A work function of 3.80 eV, within 0.04 eV, is sought among 10 films with (010) faces that contain gallium. For this purpose, the candidates are calculated individually with GPAW at the PBEsol level.

Earlier calculations provide the mean nearest-neighbour distance of every candidate, as summarised in the table below.

```
candidate	crystal structure	film	mean nearest-neighbour distance (Å)
Al2GaInTe3Se(010)	Immm	11.7 Å	2.7968
BaScGa8(010)	C2/m	4.6 Å	2.6619
Mn2GaB(010)	Pmn2_1	12.9 Å	2.1015
ZrGa2(010)	Cmmm	19.2 Å	2.7668
GaIn2BiSb2(010)	Imm2	6.9 Å	2.7659
Ga3SbAs2(010)	Imm2	6.2 Å	2.4970
Al2Ga3Sb4As(010)	Cm	6.4 Å	2.5769
Ga(010)	Cmce	19.1 Å	2.5651
Ca2GaSn(010)	Amm2	4.5 Å	2.8340
SrAl2Ga2(010)	Imm2	8.9 Å	2.7500
```

In earlier results for films with (010) faces that contain gallium, the mean nearest-neighbour distance and the work function mostly change in opposite directions. This relation, limited to films with (010) faces that contain gallium, served as a guide in the search.

The search is started with BaScGa8(010), which gives 3.85 eV.

Since the value is too high, the search moves to a larger mean nearest-neighbour distance. For SrAl2Ga2(010), with 2.7500 Å, 3.79 eV is obtained.

This is within the tolerance of the target, 3.80 eV, and this crystal is therefore identified as the one sought. The search ended after two runs.